Identification of a crystal with a given maximum zone-centre phonon frequency without LO shift among crystals that contain lead

The question addressed was which of 10 crystals that contain lead attains a maximum zone-centre phonon frequency without LO shift of 225.32 cm⁻¹, within 10.00 cm⁻¹. The maximum zone-centre phonon frequency without LO shift was calculated successively for single candidates, using PET-MAD-S 1.6 with UPET 0.3.1. For each candidate, the mean nearest-neighbour distance was determined in earlier calculations. These values are listed in the following table.

```
candidate,mean nearest-neighbour distance (Å)
CdPb2Te2Se (P3m1),2.91
InPbI3 (Cmcm),3.26
Pb3C (P-4m2),2.56
Si7Pb9 (Cm),2.65
Cu2GePbSe4 (I-4),2.50
Sn4Pb (I-4m2),2.87
SnPbTeS (P4/mmm),3.09
K2PbIF6 (Fm-3m),2.45
Sn2Pb3Se3S2 (R-3m),3.00
Ge3Sn5Pb2 (Cm),2.67
```

Earlier results for crystals that contain lead show that those with a larger mean nearest-neighbour distance mostly have a lower maximum zone-centre phonon frequency without LO shift. This is used to guide the choice of candidates.

1. The search was started with Si7Pb9. Its maximum zone-centre phonon frequency without LO shift was found to be 399.92 cm⁻¹.
2. A result above the target was obtained, so Sn2Pb3Se3S2 was selected, having a larger mean nearest-neighbour distance of 3.00 Å. The calculation gave 221.79 cm⁻¹.

The value of 221.79 cm⁻¹ for Sn2Pb3Se3S2 satisfies the target of 225.32 cm⁻¹. This concluded the search after two runs.